Aim: among 12 crystals that contain vanadium, find one with a Debye temperature of 207.6 K, within 20.0 K. Candidates are calculated one by one with PET-OMat-S in UPET.

The mean nearest-neighbour distance of every candidate is known from earlier calculations and listed below.

| candidate | structure | mean nearest-neighbour distance (Å) |
|---|---|---|
| Li3VS4 | P-43m | 2.278 |
| Ti2VFe3 | P-3m1 | 2.505 |
| Hf2VCN2 | Imm2 | 2.182 |
| V2PSe | P-6m2 | 2.431 |
| V4WCN4 | P3m1 | 2.087 |
| TiVN2 | P-3m1 | 2.092 |
| Li2VSe2 | P-4m2 | 2.560 |
| TaVC | P3m1 | 2.106 |
| HfVSiC | R3m | 2.250 |
| VC | rock salt | 2.080 |
| TaNbV2C4 | C2/m | 2.147 |
| Ta2VOs | Heusler | 2.745 |

Since a larger mean nearest-neighbour distance has mostly meant a lower Debye temperature for crystals that contain vanadium in earlier results, the next candidate is picked by its mean nearest-neighbour distance.

The search starts with TaVC, which gives 422.0 K. To come down, the next choice is HfVSiC, whose mean nearest-neighbour distance of 2.250 Å is larger. It gives 356.9 K. From the last two results, a straight line points to a mean nearest-neighbour distance near 2.580 Å. Li2VSe2 is nearest among those left, with 2.560 Å, and gives 215.4 K. The result meets the target of 207.6 K, which ends the search with this crystal.